The question was which of 10 crystals that contain sulfur has an effective electron mass of 0.172 mₑ, within 0.010 mₑ. I calculated the effective electron mass one candidate at a time with mTASK in VASP. All structures had been relaxed beforehand with PBEsol.

The table below collects the band gap of the candidates from earlier calculations.

```
candidate            band gap (eV)
Ga2AgAuS4 (I-4)              1.512
ZnAg2SiS4 (I-4)              3.346
Na6SeS2 (I4/mmm)             5.940
Ga2AgAuS4 (P222_1)           1.481
Mg2Zn3CdS6 (P31m)            4.265
Ga2AgAsSeS (C222_1)          1.212
LaNbS4 (C2/c)                0.977
ZnAu2SiS4 (I-4)              1.875
Zn3Al3As2PS3 (Cm)            3.214
GaAuS2 (I-42d)               0.828
```

Earlier results for crystals that contain sulfur show that those with a larger band gap mostly have a larger effective electron mass as well, so I used that to guide the choice.

1. The first candidate was ZnAu2SiS4, and its effective electron mass came out as 0.212 mₑ.
2. That is too high, so the next candidate needed a smaller band gap: Ga2AgAsSeS, with 1.212 eV. It gave 0.151 mₑ.
3. A straight line through the last two results puts the target at a band gap of about 1.440 eV. Of the candidates left, Ga2AgAuS4 (P222_1) comes nearest (1.481 eV), and it gave 0.178 mₑ.

Since this is within the tolerance, this crystal is the answer, found after three runs.